Which of 13 crystals that contain hafnium has a formation energy of -1.4377 eV/atom, within 0.1000 eV/atom? The formation energy is calculated with PBE in VASP 6.6.1, one candidate at a time. The mean atomic mass of each candidate is already known and listed below.

```
candidate	mean atomic mass (u)
Hf2WSnS8 (C2/m)	76
BaCaHf2O6 (P4/mmm)	63
Mg2ZrHfO6 (I4/m)	41
Zr2HfTaNb2N6 (P3m1)	68
ZrHf2SiO8 (Pmm2)	50
Hf3Nb3CN5 (P3m1)	75
ZrHfWN3 (P3m1)	83
Hf2CrWN2 (P4mm)	103
HfTaW (Imma)	181
ZrHf2SiO8 (I-4m2)	50
Hf9FeRe4 (P6_3/mmc)	172
Hf2VNi7 (P-1)	82
HfInFe2Sb (I4mm)	105
```

Within crystals that contain hafnium, earlier results link a higher mean atomic mass to a higher formation energy in most cases. Candidates are chosen with this in mind.

Candidate 1, HfInFe2Sb, yields 0.1773 eV/atom. Since the value is above the target, the next candidate has a lower mean atomic mass: ZrHf2SiO8 (Pmm2) at 50 u, giving -2.9848 eV/atom. Joining the last two results by a straight line gives a mean atomic mass of roughly 77 u. Among those left, Hf2WSnS8 is nearest at 76 u. It yields -0.9535 eV/atom. A linear estimate from the last two results points to a mean atomic mass near 70 u. The closest remaining candidate is Zr2HfTaNb2N6, at 68 u, with -1.3690 eV/atom. This crystal meets the target of -1.4377 eV/atom, and the search stops here.